The question was at which pressure the maximum zone-centre phonon frequency without LO shift of LiCu2Si (Heusler) would come to 466.83 cm⁻¹, with a tolerance of 5.00 cm⁻¹. Calculations with PET-OMAD-S in UPET were used to answer it. Runs could be carried out only at 0, 5, 10, 15 and 20 GPa.

A first run was made at 10 GPa. It gave 489.48 cm⁻¹. This came out too high, but one run alone did not show the direction, so a second run followed at 20 GPa, giving 531.17 cm⁻¹. From the last two runs, a linear estimate placed the target near 4.6 GPa. We used the closest available setting, 5 GPa, and obtained 466.10 cm⁻¹. This was within the tolerance, and the search ended there.